## The biaxial strain in the (001) plane at which AgAu2 (Cmcm) reaches a target strain normal to the plane

The question here is which biaxial strain in the (001) plane gives AgAu2 (Cmcm) a strain normal to the plane of 0.7 %, within 0.1 %. We calculate the strain normal to the plane with PBE, using VASP. We can only run the calculations at -1, -0.5, +0.5 and +1 %.

At +1 %, our first run yields -1.5 %. So far the result is too low. We know that a crystal that is stretched in a plane usually gets thinner across it. This points to -0.5 %, which yields 0.7 %. This lies within the tolerance of the target, so the search ends after two runs.